Target: a lattice parameter a of 5.4068 Å for HC4NCl (P-1), within 0.0200 Å. The setting varied is pressure, and the lattice parameter a is calculated with r2SCAN+D3(BJ) using the unnamed code. Only the following settings can be checked: 0, 2, 4 and 6 GPa.

The first run, at 0 GPa, gives 5.7547 Å. The value so far is too high. Since pressure usually shortens the lattice parameters, the next run moves to 2 GPa, which gives 5.5705 Å. From the last two points, a linear estimate places the target at about 3.8 GPa. The run at 4 GPa, the closest setting, returns 5.4578 Å. Not far enough yet. At 6 GPa, one step further, the result is 5.3760 Å. Between 4 GPa and 6 GPa, which are adjacent settings, the results straddle the target of 5.4068 Å. Neither falls within tolerance, so the search stops with no setting found. 6 GPa comes closest with 5.3760 Å, and a straight line between the two results gives roughly 5.2 GPa.